**Ionisation energy screening of films that contain gallium**

We calculate the ionisation energy of 12 films that contain gallium one by one with r2SCAN in VASP 6.6.1 until one lands within 0.04 eV of 5.20 eV.

Earlier calculations give the mean nearest-neighbour distance of each candidate, as listed below.

| candidate | crystal structure | film | mean nearest-neighbour distance (Å) |
|---|---|---|---|
| Ga3Sb2P(100) | Imm2 | 6.2 Å | 2.451 |
| Ga2O3(100) | C2/m | 11.9 Å | 1.868 |
| GaInS3(001) | C2/m | 14.0 Å | 2.343 |
| GaAlP2(11-20) | P3m1 | 7.7 Å | 2.317 |
| AlGaInAs3(010) | Imm2 | 8.2 Å | 2.474 |
| Al3Ga2As5(11-20) | R3m | 4.0 Å | 2.386 |
| Ga2In3As3P2(11-20) | R3m | 8.3 Å | 2.474 |
| Ga5As3P2(100) | Imm2 | 7.9 Å | 2.366 |
| AlGa2Sb3(11-20) | P3m1 | 8.8 Å | 2.649 |
| Al2Ga3SbAs3N3(10-10) | P31m | 10.3 Å | 2.080 |
| Ga2In3As5(11-20) | R3m | 8.4 Å | 2.514 |
| AlGa4As5(010) | Cm | 4.0 Å | 2.388 |

Earlier results show a trend within films that contain gallium. A larger mean nearest-neighbour distance mostly comes with a lower ionisation energy, which points to the next candidate.

We start with GaInS3(001), which gives 5.85 eV.

Above target. Next comes Ga2In3As5(11-20), with a larger mean nearest-neighbour distance (2.514 Å), and the result is 5.18 eV.

The result lies within the tolerance, so this is the crystal we look for, found after two runs.